Using VASP at the PBEsol level, we searched for the pressure giving Sc3InN4 (R-3m) a volume per atom of 10.6 Å³, within 0.1 Å³. The settings open to us are limited to 0, 5, 10, 15 and 20 GPa.

At 0 GPa the result is 11.5 Å³. Pressure lowers the volume per atom, as is well established. With the value too high, the search moves to 5 GPa and obtains 11.3 Å³.

The last two points, joined by a straight line, meet the target at about 22.5 GPa. We used 20 GPa, the nearest setting, which gives 10.6 Å³. This is close enough to 10.6 Å³, and the search ends after three runs.